Finding the biaxial strain in the (001) plane that gives Ba2SrTi3O9 (Pm) a chosen volume per atom

Wanted is the biaxial strain in the (001) plane at which the volume per atom of Ba2SrTi3O9 (Pm) comes to 12.636 Å³, give or take 0.020 Å³. The answer comes from calculations with r2SCAN in VASP. Results can be obtained at -2.4, -1.2, 0, +1.2 and +2.4 % only.

The search starts at +2.4 %. The result is 12.952 Å³.

So far the value is too high. It is known that stretching a crystal usually gives it more volume. This points to 0 % as the next setting. The result is 12.631 Å³.

The result is close enough to the target. No further runs are needed.

For exactly 12.636 Å³, interpolation between the runs gives about +0.04 %.